The aim is to find, among 11 crystals of space group Pnma, one whose maximum atomic spin moment equals 2.7 μB within 0.2 μB. Candidates are calculated one at a time with PBE+U, using VASP.

Earlier calculations provide the volume per atom of each candidate, listed as follows.

| candidate | volume per atom (Å³) |
|---|---|
| EuNi4Si2 | 14.2 |
| GdAlAu2 | 20.5 |
| LiFePO4 | 10.8 |
| Ba2EuInP3 | 30.7 |
| MgVCoO4 | 10.2 |
| LiCoCuO2 | 10.5 |
| LaVO3 | 12.6 |
| Gd2MoC2 | 17.7 |
| GdPt2Ge | 18.9 |
| BaGdGa | 33.6 |
| BaVBO4 | 13.2 |

Earlier results for crystals of space group Pnma link a larger volume per atom to a larger maximum atomic spin moment in most cases, and the candidates are chosen accordingly.

We start with EuNi4Si2, which gives 6.7 μB.

The value is too high. We therefore turn to MgVCoO4, whose volume per atom is smaller at 10.2 Å³, and obtain 2.7 μB.

This crystal is therefore the one sought, found after two runs.